Finding the pressure at which Cu (fcc) reaches a chosen Fermi velocity

The aim here is to find the pressure at which the Fermi velocity of Cu (fcc) reaches 10.975 ×10⁵ m/s, within 0.010 ×10⁵ m/s. This is done with calculations using PBEsol in Quantum ESPRESSO. Only a fixed set of settings is available for the runs, namely 0, 4, 8 and 16 GPa.

The value at 16 GPa, the first setting tried, is 11.110 ×10⁵ m/s. Since the first result was too high and it came from the setting at the very end of the range, the search had to move in the only direction left. This led to 4 GPa, which gave 10.946 ×10⁵ m/s. Drawing a straight line through the last two results puts the target at about 6.1 GPa. The closest available setting is 8 GPa, and there the value is 10.994 ×10⁵ m/s. In the end, no setting meets the tolerance. The target of 10.975 ×10⁵ m/s is bracketed by the neighbouring settings 4 GPa and 8 GPa, of which 8 GPa is closer, giving 10.994 ×10⁵ m/s. If the result changes linearly between them, the target would be reached at about 6.4 GPa.